**NiSi (Pnma): the share of Ni replaced by Pt that gives a chosen lattice parameter b**

The question here is the share of Ni replaced by Pt at which the lattice parameter b of NiSi (Pnma) comes to 3.5470 Å, within 0.0100 Å. It is answered by calculations with PBEsol in the unnamed code. Calculations can be done at 0, 25, 50, 75 and 100 % and at no other setting.

The first run, at 50 %, gives 3.4862 Å. Too low as it stands, the result leaves the direction open, so a second run is made at 25 %, giving 3.4090 Å.

A linear estimate from the last two runs puts the target at about 70 %. The nearest available setting, 75 %, gives 3.5443 Å. This is within the tolerance, and the search ends.